**Finding the uniaxial strain along z that gives Mg (hcp) a chosen volume per atom**

We want to know at which uniaxial strain along z the volume per atom of Mg (hcp) reaches 22.29 Å³, within 0.05 Å³. We answer this with PBE calculations in the unnamed code. Runs are available at -3, -2.5, -2, -1.5, -1, -0.5, 0, +0.5, +1, +1.5, +2, +2.5 and +3 % and at no other settings.

At 0 %, the starting point, the calculation yields 22.97 Å³.

The value obtained so far is too high. Since stretching a crystal usually gives it more volume, the next run uses −2.5 %, which gives 22.40 Å³.

The linear estimate from the last two runs is about −2.98 %. The nearest setting we can use is −3 %, and it gives 22.28 Å³.

This is within the tolerance, so the search is complete.